At which pressure does the lattice parameter c of LaInPd2 (P6_3/mmc) reach 9.1417 Å, within 0.0300 Å? Calculations with r2SCAN in VASP 6.6.1 answer this. The available settings are limited to 0, 2, 4 and 8 GPa.

The first run, at 8 GPa, gives 9.0609 Å.

So far the result is too low, and because pressure usually shortens the lattice parameters, the search moves to 2 GPa: 9.2894 Å.

By a straight line through the last two runs, the target lies near 5.9 GPa. At 4 GPa, the nearest available setting, the result is 9.2034 Å.

No available setting gives 9.1417 Å within the tolerance. It falls between the results for 4 GPa and 8 GPa, and the closer of these is 4 GPa, with 9.2034 Å. Linear interpolation suggests about 5.7 GPa.